### Finding the right biaxial strain in the (0001) plane for a chosen band gap in SiC (P6_3mc)

The task is to find the biaxial strain in the (0001) plane at which SiC (P6_3mc) has a band gap of 2.936 eV, within 0.007 eV, using TASK calculations in GPAW. The atoms sit where a prior relaxation with PBE placed them. Here the choice is restricted: a run can be set up at 0, +1.5, +3 and +4.5 %, but nowhere else.

At 0 %, the starting point, the result is 2.950 eV. With the first run at a limit of the range and its value too high, the remaining candidates all lie on one side. Trying +3 % next gives 2.785 eV. The target lies between the results at 0 % and +3 %, so the next run is at +1.5 %, between the two. It gives 2.933 eV. That meets the target within the tolerance, so no further runs are needed. Interpolated between the calculated points, the setting for exactly 2.936 eV comes to about +1.24 %.